**Candidate search for a given elastic constant C33 among crystals that contain carbon**

Among 10 crystals that contain carbon, one with an elastic constant C33 of 461.9 GPa ± 10.0 GPa is sought. Each candidate is calculated in turn, using SevenNet-l3i5 in SevenNet. The formation energy of each candidate is known from earlier calculations:

| candidate | structure | formation energy (eV/atom) |
|---|---|---|
| Hf2TaC2N | P-3m1 | -1.2241 |
| HfVCN | P4/mmm | -0.8580 |
| Zn2Si2C3 | R3m | 0.3768 |
| SrZn2CO | P3m1 | -0.4723 |
| HfAl4C4 | P-3m1 | -0.3491 |
| Ti4P2C | P-62m | -1.1697 |
| ZrHfCN | P3m1 | -1.2601 |
| TaGaC2 | P6_3mc | 0.2101 |
| Nb2WCN2 | I4mm | -0.5071 |
| Zr3C2 | R-3c | -0.7169 |

Earlier results for crystals that contain carbon show that those with a higher formation energy mostly have a lower elastic constant C33. This guides the choice of candidates. First candidate: SrZn2CO. Its elastic constant C33 is 153.9 GPa. That is too low. Next comes a crystal with a lower formation energy: ZrHfCN, at -1.2601 eV/atom. It gives 465.6 GPa. This is the crystal that was sought. The search ends.